The task is to find the biaxial strain in the (001) plane at which NaNbO3 (Cmcm) has a volume per atom of 11.00 Å³, within 0.04 Å³. Calculations with PBEsol in VASP 6.6.1 provide the answer. Only the settings -4.5, -3, -1.5 and 0 % are available for runs.

Run one uses 0 % and returns 11.77 Å³. The current value is too high. From physics we know that stretching a crystal usually gives it more volume, so -1.5 % is the sensible next choice. It yields 11.50 Å³. From a linear estimate, the target lies at about -4.3 %. You run the nearest setting, -4.5 %, which gives 10.98 Å³. This lies within the tolerance, so the search stops.